Target for this search: a density of 7.271 g/cm³ for RuO2 (rutile), within 0.020 g/cm³, set by choosing the biaxial strain in the (001) plane. The runs are done with PBEsol in CP2K. For now, the runs are limited to the settings -2.4, -1.2, 0, +1.2 and +2.4 %.

A first run at -1.2 % comes out at 7.168 g/cm³. The value so far is too low. Because stretching a crystal usually lowers its density, the next run uses -2.4 %, which gives 7.282 g/cm³.

The search is complete after two runs, since the value meets the tolerance. Exactly 7.271 g/cm³ would correspond to about -2.28 %, interpolated between the runs.